## A target formation energy among crystals of space group Pmmm that contain silicon

Here are 9 crystals of space group Pmmm that contain silicon. We want one whose formation energy comes to -0.3621 eV/atom, within 0.0100 eV/atom. Candidates are calculated one after another with PBEsol in the unnamed plane-wave code. For every candidate, the mean atomic mass is already known:

```
candidate   mean atomic mass (u)
Ta4Si3Ge                   110.1
HfTa3Si4                   104.2
Co2PdRuSi8                  45.8
HfTi3Si4                    54.3
HfTaSi2                    103.9
Co2PtRuSi8                  53.2
TiPdSi2                     52.6
Zr3SiO8                     35.8
Co2NiRuSi8                  41.9
```

In earlier results for crystals of space group Pmmm that contain silicon, those with a higher mean atomic mass mostly had a higher formation energy. This rule shapes which candidate comes next.

The search opens with HfTi3Si4. Its formation energy is -0.5830 eV/atom.

This is below the target. A candidate with a higher mean atomic mass should help, and HfTa3Si4 has one, at 104.2 u. Its result is -0.3577 eV/atom.

This crystal is the one the search was looking for.